Using WC in FLEUR MaX-R8.1, we search for the pressure at which the minimum direct gap of SiO2 (Pa-3) equals 4.767 eV to within 0.010 eV. All crystal structures had first been relaxed with r2SCAN, and the calculations were then carried out on those structures. The only settings at which we can run the calculation are 0, 1.5, 3 and 6 GPa.

Starting at 0 GPa, we obtain 4.497 eV. A value that is too low at an end of the range tells us which way to go, since settings exist on one side only. The next step is 1.5 GPa, and this run gives 4.565 eV.

By a linear estimate from the last two runs, the target should lie at about 6.0 GPa. The run at 6 GPa, the nearest setting available, gives 4.764 eV. That falls within the tolerance, so no further runs are needed, and the search is complete after three runs.